Finding the biaxial strain in its plane that gives NbReS4 (single layer) a chosen minimum direct gap

Using PBEsol in GPAW 26.7.0, I searched for the biaxial strain in its plane at which NbReS4 (single layer) has a minimum direct gap of 1.531 eV, with a tolerance of 0.020 eV. Only a fixed set of settings was available for the calculations, namely 0, +1.2, +2.4 and +4.8 %, so the answer has to be one of these.

At 0 %, the first calculation gives 1.612 eV. The first run used the setting at one end of the available range, and the value it gave was too high. This meant that only the settings on one side of it were left to try, so the next run used +1.2 %, which gave 1.527 eV. The run at +1.2 % gives 1.527 eV, close enough to 1.531 eV, and the search stopped here after two runs. Interpolation between the runs places exactly 1.531 eV at about +1.14 %.